The question is which of 10 crystals that contain silver has a maximum zone-centre phonon frequency without LO shift of 240.14 cm⁻¹, to within 8.00 cm⁻¹. The maximum zone-centre phonon frequency without LO shift is calculated for one candidate at a time with SevenNet at the SevenNet-l3i5 level. The table below gives the mean atomic mass of each candidate, which is known in advance.

```
candidate	structure	mean atomic mass (u)
AgAuSn2	P3m1	135.6
MgAg2SnS4	Ama2	60.9
Al6CoCu2Ag	P3m1	45.6
MgZnAgGe	F-43m	67.5
AgAu2Pd	P-6m2	152.1
CdAg2Pb	Pmm2	133.8
NiCuAgSn	Pmn2_1	87.2
CoCu3Ag	Imm2	71.5
InAg3Au	R3m	127.1
MgMnCo2Ag2	P2_1/m	68.8
```

Among crystals that contain silver, a higher mean atomic mass has generally gone together with a lower maximum zone-centre phonon frequency without LO shift in earlier results. The search makes use of this.

1. For MgAg2SnS4, the first crystal calculated, the maximum zone-centre phonon frequency without LO shift is 336.28 cm⁻¹.
2. Being too high, the result points towards a higher mean atomic mass. The choice falls on NiCuAgSn (87.2 u), which gives 209.25 cm⁻¹.
3. A straight line through the last two results puts the target at a mean atomic mass of about 80.8 u. Of the remaining candidates, CoCu3Ag comes nearest (71.5 u), and it gives 243.31 cm⁻¹.

This is the crystal that was looked for, and no further candidates need be examined.